The lattice parameter a of Co2NiSi6 (P-3m1) should come to 3.7589 Å, give or take 0.0030 Å. We vary the pressure and compute the lattice parameter a with optB88-vdW in VASP. The available settings are 0, 2, 4, 6 and 8 GPa. No other settings can be run.

First run: 0 GPa, giving 3.8008 Å. The current value is too high, and pressure usually shortens the lattice parameters. We therefore try 2 GPa and get 3.7857 Å. A straight line through the last two points gives about 5.5 GPa. The nearest available setting is 6 GPa. It yields 3.7583 Å. This is within the tolerance, so the search ends.